Target: band gap of 0.6 eV (tolerance 0.1 eV). Candidates: 10 crystals that contain nitrogen. Method: LDA, CP2K 2026.2, one candidate per run.

Table: volume per atom per candidate, from earlier calculations.

```
candidate,structure,volume per atom (Å³)
B5P3N2,R3m,9.1
YSc3AlN5,R3m,10.9
InBN2,I-42d,9.4
BN,wurtzite,5.8
InB3AsN3,Pmm2,18.1
Ga2InN3,P6_3mc,12.5
Al3Ga3As2N4,P3m1,13.9
InB3As2N2,P3m1,12.0
GaBN2,P3m1,8.4
Ge2SiN4,I-42d,10.4
```

Among crystals that contain nitrogen, a larger volume per atom has mostly gone with a smaller band gap in earlier results, and the search uses this.

For GaBN2, the first candidate, the calculation gives 3.5 eV. Since the value is above the target, Ga2InN3 is chosen for its larger volume per atom (12.5 Å³). Result: 0.6 eV. The crystal sought has been found, after two runs.